This section searches 17 gallium-doped crystals that contain oxygen for a maximum gap near the Fermi level of 2.785 eV, with a tolerance of 0.200 eV. The maximum gap near the Fermi level of each candidate is computed in turn with the unnamed code at the PBEsol level. From earlier calculations, the distance to the site's neighbours of each candidate is known. The values are given in the following table.

| candidate | crystal structure | defect | mean distance to neighbours (Å) |
|---|---|---|---|
| HfTiO4 | F-43m | Ga-doped, cell of 24 atoms | 1.831 |
| TiNi4SiO8 | F-43m | Ga-doped, cell of 28 atoms | 1.997 |
| LaAlO3 | R-3c | Ga-doped, cell of 40 atoms | 1.955 |
| MgZn3O4 | Pm | Ga-doped, cell of 32 atoms | 1.884 |
| La2Ti2O7 | Cmc2_1 | Ga-doped, cell of 44 atoms | 1.963 |
| Y2Si2O7 | P2_1/m | Ga-doped, cell of 44 atoms | 1.830 |
| Cd2SnO4 | Pbam | Ga-doped, cell of 28 atoms | 2.121 |
| CdSiSnO5 | C2/c | Ga-doped, cell of 32 atoms | 1.837 |
| Zn4SiSnO8 | I-4 | Ga-doped, cell of 28 atoms | 1.879 |
| Zr2HfGeO8 | Pm | Ga-doped, cell of 24 atoms | 1.934 |
| BaIn2O4 | P2_1/m | Ga-doped, cell of 28 atoms | 2.078 |
| ZrHfGe2O8 | I-4 | Ga-doped, cell of 24 atoms | 1.858 |
| AlPO4 | I-4 | Ga-doped, cell of 30 atoms | 1.822 |
| InAgO2 | R-3m | Ga-doped, cell of 28 atoms | 2.020 |
| LuScSi2O7 | C2 | Ga-doped, cell of 44 atoms | 1.822 |
| Si2GeO6 | C2 | Ga-doped, cell of 36 atoms | 1.819 |
| MgSnO2 | P2_1/m | Ga-doped, cell of 32 atoms | 1.999 |

For gallium-doped crystals that contain oxygen, earlier results indicate that the maximum gap near the Fermi level is mostly smaller when the distance to the site's neighbours is larger. This rule guided the next choice. The first calculation is for Ga-doped Zr2HfGeO8 and gives 3.988 eV. Too high a value calls for a larger distance to the site's neighbours. The next candidate, Ga-doped MgSnO2 with 1.999 Å, gives 0.520 eV. A straight line through the last two results puts the target at a distance to the site's neighbours of about 1.957 Å. Of the candidates left, Ga-doped LaAlO3 comes nearest, with 1.955 Å, and it gives 4.044 eV. From the last two results, a linear estimate gives roughly 1.971 Å for the distance to the site's neighbours. The candidate left that comes nearest is Ga-doped La2Ti2O7 (1.963 Å). It gives 2.677 eV. With this result the search is complete: this crystal is the one required.